For GaAl3N4 (P-43m), we look for the shear strain between [001] and [110] that gives a minimum direct gap of 3.259 eV, to within 0.020 eV. Each run is a PBE calculation in ABINIT. The crystal structures used here had been relaxed beforehand with PBEsol. We can carry out runs at 0, +1.8, +3.6 and +5.4 % and at no other settings.

Our first calculation is made at +1.8 %. It gives 3.360 eV. We are above the target, and one run cannot show the way. A second run, at +5.4 %, gives 3.127 eV.

A straight line through the last two runs reaches the target at about +3.4 %. The nearest setting available is +3.6 %, which gives 3.251 eV. This result lies within the tolerance, which completes the search.